### Locating the biaxial strain in the (0001) plane at which Zn5Te3Se2 (R3m) reaches a target volume per atom

Zn5Te3Se2 (R3m): the biaxial strain in the (0001) plane is sought at which the volume per atom equals 24.88 Å³ within 0.06 Å³. Runs use PBEsol in VASP 6.6.1. The available settings are limited to -3.6, -2.4, -1.2 and 0 %.

The first run, at 0 %, gives 25.70 Å³. Current result: too high. Because stretching a crystal usually gives it more volume, the search moves to -1.2 %. Result: 25.28 Å³. From a straight line through the two latest results, the target is expected near -2.3 %. At -2.4 %, the nearest setting available, the result is 24.87 Å³. The result lies within tolerance. Total: three runs.

All runs described above are listed below in the order performed.

\begin{tabular}{lr}
\hline
strain (\%) & volume per atom (Å³) \\
\hline
0 & 25.70 \\
-1.2 & 25.28 \\
-2.4 & 24.87 \\
\hline
\end{tabular}